Target: mean nearest-neighbour distance of Si3Ge4Sn (Pmm2) equal to 2.3832 Å (tolerance 0.0020 Å). Varied: biaxial strain in the (001) plane. Method: PBEsol, VASP 6.6.1. No runs are provided outside the set -4.5, -3, -1.5 and 0 %.

Starting value: 2.3956 Å at -3 %. Value so far: too high. Physically, stretching a crystal usually moves its atoms apart. The search therefore moves to -4.5 %, with the result 2.3818 Å. This is within the tolerance, and the search ends.